The density of Hg6TeSe3S2 (P3m1) was to be brought to 7.764 g/cm³, within 0.020 g/cm³, by choosing the biaxial strain in the (0001) plane. Each run used r2SCAN in VASP. Runs were possible only at -2, -1, 0, +1 and +2 %.

At -2 %, the first run gave 7.849 g/cm³. The value so far was too high. Since stretching a crystal usually lowers its density, the next run used -1 %, which gave 7.760 g/cm³. This was within the tolerance, and the search for 7.764 g/cm³ ended after two runs. Interpolating between runs, exactly 7.764 g/cm³ would have been reached at about -1.04 %.